Using SevenNet with SevenNet-l3i5, we search for the thickness of a film with (11-20) faces at which the mean nearest-neighbour distance of HfNbCN (P3m1) comes to 2.1641 Å within 0.0030 Å. Runs can be carried out at 4.6, 6.2, 7.7 and 9.3 Å but not in between or beyond these settings.

A first calculation at 6.2 Å yields 2.1216 Å. The value is below the target. One run alone cannot tell us the direction, so we try 4.6 Å next and obtain 2.1105 Å.

The result went in the wrong direction. A run at 9.3 Å, on the other side, gives 2.1625 Å. That is within the tolerance, so the search stops here.

For reference, every run described above is collected in the following table, in the order it was carried out.

| thickness (Å) | mean nearest-neighbour distance (Å) |
|---|---|
| 6.2 | 2.1216 |
| 4.6 | 2.1105 |
| 9.3 | 2.1625 |